### Finding the strain along a shortest lattice vector under uniaxial stress that gives WMo3S8 (single layer) the wanted band gap

Target: a band gap of 1.97 eV for WMo3S8 (single layer), within 0.02 eV, to be reached by adjusting the strain along a shortest lattice vector under uniaxial stress. Runs use HSE06@PBE in GPAW 26.7.0. These calculations use structures previously relaxed with r2SCAN. The settings open to us are limited to 0, +1.5, +3 and +4.5 %.

Run one is at 0 % and gives 2.22 eV. First run at an end of the range: too high. Remaining settings all lie on one side, and +3 % is next, with 1.96 eV. The search ends with this run, as the result lies within the tolerance.